# Matching a target volume per atom within a set of crystals of space group I-4m2

We search 11 crystals of space group I-4m2 for a volume per atom of 21.0 Å³, within 0.5 Å³, and calculate the volume per atom for one candidate at a time with PBE in the unnamed plane-wave code. The following table gives the mean atomic mass for each candidate, which is known before the search.

| candidate | mean atomic mass (u) |
|---|---|
| GaIn2P3 | 65.4 |
| Zn2Cd3S5 | 62.8 |
| Zn2BeSe3 | 62.8 |
| P | 31.0 |
| ZrSi2 | 49.1 |
| Zn2Cd3Se5 | 86.3 |
| ScAs2 | 64.9 |
| Mg3Cd2Te5 | 93.6 |
| Al2Ga3P5 | 41.8 |
| Zn2Cd3O5 | 54.8 |
| C | 12.0 |

To choose the next candidate, I rely on earlier results for crystals of space group I-4m2: those with a higher mean atomic mass mostly have a larger volume per atom.

We begin the search with Zn2Cd3Se5. Its volume per atom comes out as 27.1 Å³. Since the last value is too high, the next candidate is GaIn2P3, with a lower mean atomic mass of 65.4 u. We obtain 24.5 Å³. A straight line through the last two results places the target at a mean atomic mass of about 37.3 u. Of the remaining candidates, Al2Ga3P5 comes closest (41.8 u), and it gives 20.9 Å³. That is close enough to 21.0 Å³, and the search ends with this crystal.